We look for the pressure at which the volume per atom of InTe (I4/mcm) reaches 33.4 Å³ within 0.3 Å³, and answer this with PBE calculations in Quantum ESPRESSO. Calculations are possible at 0, 2, 4 and 6 GPa and at no intermediate or further settings.

The first run, at 6 GPa, gives 27.7 Å³.
The current result is too low. It is known that pressure lowers the volume per atom. The search accordingly steps to 4 GPa, where the value becomes 29.1 Å³.
The result approaches the target but does not reach it. A run further on, at 0 GPa, gives 33.5 Å³.
With this value inside the tolerance, no further run is needed.
The runs, interpolated, give about 0.09 GPa for exactly 33.4 Å³.